Screening of bismuth-doped crystals by change in volume per atom

Calculations with r2SCAN in the unnamed plane-wave code were performed for one candidate at a time, in order to identify among 13 bismuth-doped crystals one whose change in volume per atom is 1.2 %, within 0.2 %.

For each candidate, the distance to the site's neighbours is known from previous calculations and is shown in the table below.

```
candidate    crystal structure                                                                 defect  mean distance to neighbours (Å)
Cd4Te3S                   Pmm2                                             Bi-doped, cell of 32 atoms                           2.8297
ZrSiGe2O8                 C2/m                                             Bi-doped, cell of 48 atoms                           2.1600
TlAgTe                    Pnma                                             Bi-doped, cell of 24 atoms                           2.9087
Ti3NbAl2N2                P3m1                                             Bi-doped, cell of 32 atoms                           2.6777
In2Ge2O7                 Fd-3m                                             Bi-doped, cell of 44 atoms                           2.2045
VAg3Te4                  P-43m                                             Bi-doped, cell of 32 atoms                           2.7644
Zn5Se2S3                 I-4m2                                             Bi-doped, cell of 50 atoms                           2.7604
PbTe                 rock salt                                             Bi-doped, cell of 32 atoms                           3.2375
Zn5Be2Se3S4                R3m                                             Bi-doped, cell of 42 atoms                           2.5428
Se                      P3_121  Bi-doped, −2.25% biaxial strain in the (0001) plane, cell of 27 atoms                           2.7402
HfTi3CN3                   R3m                                             Bi-doped, cell of 32 atoms                           2.3470
HfC                  rock salt                                             Bi-doped, cell of 32 atoms                           2.4282
Ag4TeSe5                  I4/m                                             Bi-doped, cell of 30 atoms                           2.9594
```

For bismuth-doped crystals, earlier results indicate that the change in volume per atom is mostly smaller where the distance to the site's neighbours is larger. This was taken into account when the candidates were chosen.

A value of 4.1 % was obtained for the first candidate, Bi-doped In2Ge2O7.

As the value exceeded the target, Bi-doped VAg3Te4, whose distance to the site's neighbours is larger at 2.7644 Å, was calculated next and gave 0.1 %.

According to a linear estimate, a distance to the site's neighbours of about 2.6104 Å is required. The nearest candidate left is Bi-doped Ti3NbAl2N2, at 2.6777 Å, which gave 3.9 %.

A straight line through the last two results indicates a distance to the site's neighbours near 2.7393 Å. Among those left, Bi-doped Se (2.7402 Å) is nearest and gave 1.3 %.

With this, the sought crystal was found after four runs in total.